### Finding the strain along [001] under uniaxial stress that gives Si2GeN4 (Pm) the wanted volume per atom

Problem: at which strain along [001] under uniaxial stress does the volume per atom of Si2GeN4 (Pm) reach 10.93 Å³, to within 0.01 Å³? We answer this with SevenNet-0+D3(BJ) calculations in SevenNet. Keep in mind that calculations are available only at -3, -2, -1 and 0 %, so the answer has to be one of these settings.

We start at 0 % and obtain 11.06 Å³. So far the result is too high. Recall that stretching a crystal usually gives it more volume. Following that, we try -2 % next and obtain 10.98 Å³. Drawing a straight line through the last two results, we expect the target at about -3.3 %. The nearest setting we can use is -3 %, and it gives 10.93 Å³. This meets the target of 10.93 Å³ within the tolerance, so no further runs are needed.